Exercise: at which biaxial strain in the (001) plane does the mean nearest-neighbour distance of TiTaVSi6 (P2) reach 2.4710 Å, within 0.0030 Å? Calculations with PBE in SIESTA 5.4.2 answer this. The search is restricted to -3, -2, -1 and 0 %, since no other settings can be run.

Run 1, at -2 %, gives 2.4927 Å.

With the value too high and given that stretching a crystal usually moves its atoms apart, the search moves to -3 %. Result: 2.4717 Å. Close enough to 2.4710 Å, within the tolerance. Done.